The question is which of 14 crystals that contain gallium has a maximum zone-centre phonon frequency without LO shift of 305 cm⁻¹, within 20 cm⁻¹. The maximum zone-centre phonon frequency without LO shift is calculated with PET-OMat-S in UPET, one candidate at a time.

Here are the bulk moduli of the candidates, taken from calculations done before:

```
candidate           bulk modulus (GPa)
HfZnGa2N4 (I-42m)                  152
Al4Ga3As2N5 (R3m)                   61
ScAlGa6N8 (C2/m)                   205
Al5GaSb3P3 (Cm)                     58
Al3Ga3As2N4 (Pmm2)                 118
AlGa2In2P5 (R3m)                    68
TaGaCd2As4 (Pmm2)                   52
Li2VGaO4 (C2/m)                    122
YGa5N6 (Cm)                        147
Ga4SbAs2P (Pmm2)                    57
LaTiGa4 (P6/mmm)                    76
GaIn3P4 (P-43m)                     63
Ga4InN5 (R-3m)                     189
Al2Ga2PN3 (P3m1)                   137
```

Looking at earlier results for crystals that contain gallium, the ones with a higher bulk modulus mostly show a higher maximum zone-centre phonon frequency without LO shift, so the bulk modulus serves as a guide in the choice.

The first candidate is Li2VGaO4, and its maximum zone-centre phonon frequency without LO shift comes out at 575 cm⁻¹. We are above the target, so I chose TaGaCd2As4, which has a lower bulk modulus (52 GPa). The calculation gives 247 cm⁻¹. The linear estimate through the last two runs is a bulk modulus near 64 GPa. The best match left is GaIn3P4, with 63 GPa, giving 316 cm⁻¹. So this crystal is the one, found after three runs.